## Search over pressure for a target band gap in ZnBeGe2N4 (I-4)

For ZnBeGe2N4 (I-4) we set out to find the pressure at which its band gap reaches 2.663 eV, within 0.006 eV, by calculation with LDA in GPAW. The structures used here were relaxed beforehand with r2SCAN. Our runs are restricted to 0, 1.5, 3 and 4.5 GPa, which means any answer must come from among these points.

The first run, at 0 GPa, gave 2.539 eV. After the first run, made at an extreme of the range, came out too low, the direction of the search was fixed, and the following run at 1.5 GPa produced 2.582 eV. Following a straight line through the previous two results, we expected to meet the target at about 4.3 GPa. The closest available setting, 4.5 GPa, gave 2.666 eV. The result matches the target of 2.663 eV within the tolerance, and with three runs made the search was finished.

For reference, every run mentioned above is collected in the following table in the order it was carried out.

\begin{tabular}{lr}
\hline
pressure (GPa) & band gap (eV) \\
\hline
0 & 2.539 \\
1.5 & 2.582 \\
4.5 & 2.666 \\
\hline
\end{tabular}